## Screening crystals with the rock-salt structure by maximum zone-centre phonon frequency without LO shift

Which of 15 crystals with the rock-salt structure has a maximum zone-centre phonon frequency without LO shift of 552 cm⁻¹, within 20 cm⁻¹? Each candidate is calculated in turn. The calculations use r2SCAN in the unnamed plane-wave code. The table below shows the bulk modulus for each candidate. These values come from earlier calculations.

```
candidate  bulk modulus (GPa)
LaP                     76.25
YAs                     81.71
MgSe                    66.26
VSi                    144.63
InS                     66.26
ScAs                    92.11
SnSb                    57.66
LaAs                    69.86
TaC                    340.53
SnAs                    72.55
InN                    186.45
TiN                    297.04
TlCl                    22.12
ZrS                    140.72
PbSe                    51.54
```

Among crystals with the rock-salt structure, a higher bulk modulus mostly goes with a higher maximum zone-centre phonon frequency without LO shift. Earlier results show this. The choice of candidate follows from it.

YAs is calculated first. Its maximum zone-centre phonon frequency without LO shift is 176 cm⁻¹. The result is below the target. So a crystal with a higher bulk modulus comes next: TiN, at 297.04 GPa. It yields 523 cm⁻¹. A linear estimate from the last two results points to a bulk modulus near 315.04 GPa. The closest candidate left is TaC, with 340.53 GPa. Its result is 539 cm⁻¹. That is the crystal looked for. No further candidates are needed.